For AlInSe3 (R-3c), the pressure is sought at which the mean nearest-neighbour distance comes to 2.5828 Å within 0.0040 Å. The runs use PBE in VASP. Calculations are available only at the following settings: 0, 2, 4, 6 and 8 GPa.

At 4 GPa, the first run yields 2.5344 Å. The result is too low, and because pressure usually brings the atoms closer together, the next setting is 0 GPa. It yields 2.5848 Å. The result meets the target of 2.5828 Å within the tolerance, so no further run is needed. The search took two runs. By interpolation, the setting for exactly 2.5828 Å is about 0.16 GPa.